At which pressure does Bi2Se3 (Pnma) reach a minimum direct gap of 1.220 eV, within 0.020 eV? We answer this with HSE06 calculations in VASP. The structures had been relaxed beforehand with LDA. Runs can only be done at 0, 1.5, 3 and 6 GPa.

A first run at 0 GPa returns 1.437 eV. Starting from an extreme setting left just one direction open once the first value proved too high. Next in line is 1.5 GPa, which yields 1.352 eV. Drawing a straight line through the last two points puts the target near 3.8 GPa. We run the closest available setting, 3 GPa, and get 1.279 eV. Not far enough yet. The next run, at 6 GPa, yields 1.172 eV. Neither 3 GPa nor 6 GPa, which are neighbours among the available settings, gives a result within the tolerance, although 1.220 eV lies between the two. Of these, 6 GPa is closer, with 1.172 eV. A linear estimate places the target near 4.7 GPa.